## Finding the biaxial strain in the (11-20) plane that gives MoSe2 (P6_3/mmc) its target volume per atom

The question for MoSe2 (P6_3/mmc) is at which biaxial strain in the (11-20) plane its volume per atom reaches 20.721 Å³, within 0.040 Å³. We are answering it with r2SCAN+D3(BJ) calculations in VASP. Only 0, +0.8, +1.6 and +2.4 % are open to us as settings for the runs.

Starting from 0 %, we get 20.456 Å³.

So far the result is too low. Since stretching a crystal usually gives it more volume, we moved to +1.6 % next, and that gave 21.029 Å³.

The linear estimate from the two most recent runs is about +0.74 %, so we went to the nearest available setting, +0.8 %. That gives 20.744 Å³.

That is within the tolerance, so the search ends here after three runs.

All runs from this round are collected below, oldest first.

| strain (%) | volume per atom (Å³) |
|---|---|
| 0 | 20.456 |
| 1.6 | 21.029 |
| 0.8 | 20.744 |